Finding a suitable density among crystals that contain hafnium

Among 10 crystals that contain hafnium, the aim was to find one with a density of 7.53 g/cm³, within 0.20 g/cm³. Each candidate was calculated separately with PBE in VASP.

For all candidates, the mean atomic mass was already available, as shown in the table.

| candidate | structure | mean atomic mass (u) |
|---|---|---|
| ZrHfTaO6 | P3m1 | 60.7 |
| ZrHf5C2N4 | Cmmm | 88.6 |
| HfNiSi2 | Pmn2_1 | 73.3 |
| ZrHfC2 | R3m | 73.4 |
| Li4Hf2SiGeO10 | P-4m2 | 35.9 |
| Hf3SnO8 | Pmm2 | 65.2 |
| Hf2SnN4 | Imma | 76.0 |
| Hf2InAuO6 | P4/mmm | 76.5 |
| NaLaHf2O6 | Fm-3m | 61.5 |
| Hf3MoN4 | P-6m2 | 85.9 |

For crystals that contain hafnium, earlier results had shown that a higher mean atomic mass mostly went with a higher density. The next candidate was chosen with this in mind.

For the first candidate, Hf2SnN4, the density was 9.36 g/cm³. To bring the value down, a candidate with a lower mean atomic mass was needed. The choice was Hf3SnO8, at 65.2 u, and its result was 9.46 g/cm³. With Hf3SnO8, the value moved away from the target instead of toward it. This showed that the mean atomic mass alone did not decide the result, and the search was continued. Because the result was too high, the search turned to a lower mean atomic mass. NaLaHf2O6, with a mean atomic mass of 61.5 u, gave 7.38 g/cm³. This crystal was therefore the one sought, found after three runs.